## Searching crystals of four elements for a chosen Young's modulus

Using MACE with MACE-MPA-0, the Young's modulus is calculated for one candidate at a time, to find which of 10 crystals of four elements has a value of 48.15 GPa, within 6.00 GPa.

The table below lists the volume per atom of each candidate, taken from earlier calculations.

```
candidate    structure  volume per atom (Å³)
Al3BAs2P2         Pmm2                  19.7
Al5GaP3N3         P3m1                  15.2
TiCo2PtSi4          Pm                  13.5
Mg2Ge2AsP3          C2                  23.0
CoAuAs2S2         P2_1                  17.0
Lu3Y3Ta2O14         C2                  13.3
InAuPd2Sn         P3m1                  20.0
In5Sb2As2P          Cm                  31.4
Nb2W2Si7Ge          Pm                  14.2
V2CoRuSi2       Pmn2_1                  12.9
```

For crystals of four elements, previous calculations suggest that a larger volume per atom usually goes together with a smaller value of the Young's modulus. The search made use of this trend.

The first candidate is Mg2Ge2AsP3, and its Young's modulus comes out as 61.89 GPa.

The value is too high. The next choice is therefore In5Sb2As2P, which has a larger volume per atom of 31.4 Å³, and its result is 50.39 GPa.

The result is within the tolerance, which means this crystal is the answer, found after two runs.